# Adjusting biaxial strain in the (110) plane to reach a target mean nearest-neighbour distance in Ga2CdSe4 (I-4)

Target for this search: a mean nearest-neighbour distance of 2.4532 Å for Ga2CdSe4 (I-4), within 0.0010 Å, set by choosing the biaxial strain in the (110) plane. The runs are done with r2SCAN in VASP. For now, the runs are limited to the settings -1, 0, +1 and +2 %.

The first run, at 0 %, gives 2.4559 Å. So far the result is too high. It is known that stretching a crystal usually moves its atoms apart. Following this, the search moves to −1 % and obtains 2.4489 Å. At this point the search stops with no setting inside the tolerance. For the neighbours −1 % and 0 % the results enclose 2.4532 Å, and the nearer one is 0 %, with 2.4559 Å. Drawing a straight line between the two results gives about −0.4 % for the target.